At what biaxial strain in the (110) plane does MgZnO2 (P-4m2) reach a mean nearest-neighbour distance of 1.963 Å, to within 0.001 Å? To find out, we run r2SCAN calculations in VASP at several settings. You can choose from -2.4, -1.6, -0.8 and 0 %. Other settings cannot be run.

Our first setting is 0 %, which gives 1.968 Å. So far the value is too high, and stretching a crystal usually moves its atoms apart. That points to -1.6 % as the next setting, and it gives 1.962 Å. This is within the tolerance of the target, so the search stops here.